A screen of crystals of space group Pm-3n by lattice parameter a

This page records a search among 11 crystals of space group Pm-3n for a lattice parameter a of 5.19 Å (tolerance 0.03 Å). Each candidate was calculated individually with PET-MAD-S 1.6 as implemented in UPET. The following table gives the previously known mean atomic mass for every candidate.

| candidate | mean atomic mass (u) |
|---|---|
| Nb3In | 98.38 |
| Zr3Sn | 98.10 |
| V3Si | 45.23 |
| PtMo3 | 120.73 |
| V | 50.94 |
| RhMo3 | 97.69 |
| Nb3Ga | 87.11 |
| Nb3Al | 76.43 |
| AlMo3 | 78.71 |
| Ta | 180.95 |
| Zr3Au | 117.66 |

Within crystals of space group Pm-3n, the mean atomic mass and the lattice parameter a have mostly risen together in earlier results, those with a higher mean atomic mass having a larger lattice parameter a. The next candidate is chosen accordingly.

The first candidate is V3Si, whose lattice parameter a comes out as 4.68 Å. The value lies below the target. Zr3Au, whose mean atomic mass is higher at 117.66 u, is therefore calculated next and gives 5.52 Å. Linear estimate from the last two results: a mean atomic mass of about 89.21 u. The closest remaining candidate is Nb3Ga, at 87.11 u. It gives 5.18 Å. This is the crystal that was looked for, and the search concludes after three runs.